The task in this entry is to find, among 9 crystals of space group P-43m, one whose mean nearest-neighbour distance is 2.073 Å within 0.030 Å. Each candidate is calculated separately with PBEsol in VASP 6.6.1.

The mean atomic mass of each candidate is already known and is listed below.

| candidate | mean atomic mass (u) |
|---|---|
| Cu4OsN4 | 55.60 |
| GaIn3Bi4 | 156.26 |
| Zn4OsN4 | 56.42 |
| Ag4BrN | 87.57 |
| Zr3TiS8 | 48.17 |
| Al4As3N | 43.34 |
| Cu7Ag4AuSn4 | 96.76 |
| InB3P4 | 33.89 |
| Ti3AlN4 | 28.33 |

Earlier results for crystals of space group P-43m show that those with a higher mean atomic mass mostly have a larger mean nearest-neighbour distance, and I use this to guide the choice. Beginning with Zn4OsN4, I get 2.028 Å. The value falls short of the target. Next comes Ag4BrN, with a higher mean atomic mass of 87.57 u, and it gives 2.080 Å. The search is complete after two runs, since this is the crystal sought.